Tuning the mean nearest-neighbour distance of Al2GaSb2As (Imm2) through the thickness of a film with (100) faces

The question for Al2GaSb2As (Imm2) is this: at which thickness of a film with (100) faces does its mean nearest-neighbour distance come to 2.486 Å, within 0.002 Å? Calculations with PET-MAD-S 1.6 in UPET 0.3.1 will tell us. In answering this, we are restricted to the settings at which a run can be made, namely 4.3, 6.4, 8.6 and 10.7 Å.

Our first run is made at 6.4 Å and returns 2.516 Å.

We are above the target and need a second point to see which way to go. At 8.6 Å the calculation gives 2.517 Å.

Since the last step took us away from the target, we try 4.3 Å, on the opposite side, where the calculation gives 2.485 Å.

The result therefore lies close enough to the target of 2.486 Å, and we stop after three runs.